Matching a required formation energy within a set of crystals of space group R3m that contain nickel

Among 8 crystals of space group R3m that contain nickel, a crystal with a formation energy of -0.3907 eV/atom (tolerance 0.0200 eV/atom) was sought. Each candidate was calculated in turn with PBEsol in SIESTA.

The mean nearest-neighbour distance of each candidate was already known from earlier calculations and is listed below.

| candidate | mean nearest-neighbour distance (Å) |
|---|---|
| CoNi4AgSn2 | 2.518 |
| NiAgPBr | 2.356 |
| Ni4CuAgSn2 | 2.546 |
| NiAgPI | 2.410 |
| Al7GaNi4 | 2.443 |
| Ni2SeS | 2.264 |
| NiAgPCl | 2.321 |
| NiSe | 2.365 |

The choice was guided by earlier results for crystals of space group R3m that contain nickel, among which a larger mean nearest-neighbour distance mostly went with a higher formation energy. The first candidate was NiAgPI, with a formation energy of 0.0330 eV/atom. Since the value exceeded the target, Ni2SeS was chosen for its smaller mean nearest-neighbour distance of 2.264 Å. The result was -0.3731 eV/atom. The requirement was met, and no further crystals were examined.